# Matching a required density across crystals that contain hydrogen

Using SevenNet-0 in SevenNet 0.13.0, we calculated the density for one candidate at a time in order to find which of 11 crystals that contain hydrogen reaches 6.085 g/cm³ within 0.200 g/cm³. The mean atomic mass of every candidate is known in advance and is given in the following table.

| candidate | structure | mean atomic mass (u) |
|---|---|---|
| NaNb2HO6 | R3 | 31 |
| SbHF2 | P4/mmm | 40 |
| LiHF2 | R-3m | 11 |
| NaMn2HO5 | Cm | 24 |
| VMoH | Cm | 49 |
| BaTiTe2H2 | Pmm2 | 74 |
| NiH2SO5 | C2/c | 19 |
| K3AgH2N2 | R3m | 32 |
| LiHS | Pmc2_1 | 13 |
| NaHO | R3m | 13 |
| NaHO | Cmcm | 13 |

For crystals that contain hydrogen, previous calculations indicate that those with a higher mean atomic mass mostly also have a higher density, and the next candidate was chosen on this basis. The search started with NaNb2HO6, yielding 4.111 g/cm³. Since the value was too low, SbHF2 was calculated next, its mean atomic mass of 40 u being higher. The result was 3.194 g/cm³. The result for SbHF2 moved away from the target, contrary to the rule of thumb, which indicates that the mean atomic mass is not the only factor. The search was nevertheless continued. With the result below the target, the search moved to BaTiTe2H2, whose mean atomic mass is higher at 74 u, and obtained 5.947 g/cm³. This crystal thus satisfies the target of 6.085 g/cm³ and concludes the search.